Using UPET with PET-OMat-S, we search for the biaxial strain in the (001) plane at which ScAl2InN4 (P2/m) reaches a strain normal to the plane of -0.7 %, within 0.1 %. Calculations are available only at the following settings: -2, -1, +1 and +2 %.

The search begins at +1 %, where the result is -0.4 %.

The value so far is too high. Since a crystal that is stretched in a plane usually gets thinner across it, the next setting should lie on the side this indicates, so we try +2 %. It gives -0.7 %. The result lies within the tolerance, so no further runs are needed.